# Which of the films that contain yttrium meets a target band gap?

The aim is to identify, from 8 films that contain yttrium, a crystal whose band gap equals 0.244 eV with a tolerance of 0.040 eV. Candidates are calculated one after another with PBE in Quantum ESPRESSO. Previously computed values of the mean nearest-neighbour distance are collected for all candidates in the following table.

```
candidate      crystal structure                    film  mean nearest-neighbour distance (Å)
YSc2InN4(100)              I-4m2                  11.7 Å                                2.237
YNbO4(100)                  P2_1                   5.2 Å                                1.987
Y2ScInN4(010)                 Cm                   8.4 Å                                2.195
YN(001)                rock salt                  12.3 Å                                2.376
YCo2B2(101)               I4/mmm                  10.0 Å                                2.134
YNi(001)                    Pnma                   5.5 Å                                2.566
Y3C2I(11-20)               P-3m1                   3.7 Å                                2.408
La3Y(0001)                     –  9 Å, La at the surface                                3.650
```

Among films that contain yttrium, previous calculations show that a larger mean nearest-neighbour distance generally accompanies a smaller band gap. The selection is informed by this correlation.

The initial calculation, for YSc2InN4(100), returns a band gap of 0.880 eV. The result is above the target, so YNi(001), with a larger mean nearest-neighbour distance of 2.566 Å, is calculated next and gives 0.000 eV. The last two results, joined by a straight line, point to a mean nearest-neighbour distance of about 2.475 Å. Among the candidates left, Y3C2I(11-20) is nearest, with 2.408 Å, and gives 0.000 eV. With the value too low, a smaller mean nearest-neighbour distance is sought, and YN(001) (2.376 Å) is selected. It returns 0.228 eV. Agreement with 0.244 eV is achieved within the tolerance, identifying this crystal as the one sought.